Goal for Ti3Co3SiGe2 (P-6): find the share of Ti replaced by Hf at which its mean nearest-neighbour distance reaches 2.4894 Å, within 0.0050 Å. We calculate this with MACE-MPA-0 in MACE 0.3.16. The available settings are limited to 0, 33.3, 66.7 and 100 %, and the answer must be sought among these.

Run 1 at 33.3 % gives 2.4476 Å. Too low so far. To see which direction helps, a second run at 100 %: 2.5236 Å. A straight line through the last two runs hits the target at about 70 %. The nearest available setting is 66.7 %, which gives 2.4869 Å. That matches 2.4894 Å within the tolerance. Search finished.